Runs in SevenNet with SevenNet-l3i5 are used to find the biaxial strain in the (010) plane at which the volume per atom of In2SiGeO7 (Cm) comes to 13.098 Å³, to within 0.030 Å³. Runs are possible only at -2.4, -1.2, 0, +1.2 and +2.4 %.

Starting at -1.2 %, the value comes out at 12.775 Å³. So far the result is too low. It is known that stretching a crystal usually gives it more volume. The search therefore moves to +1.2 %, which gives 13.044 Å³. Still short of the target, so the search continues in the same direction to +2.4 %, giving 13.184 Å³. Closest result: +1.2 %, at 13.044 Å³. It is still outside the tolerance. The target of 13.098 Å³ falls between the results for the neighbouring settings +1.2 % and +2.4 %, and a straight line between them reaches it at about +1.7 %. No setting fits.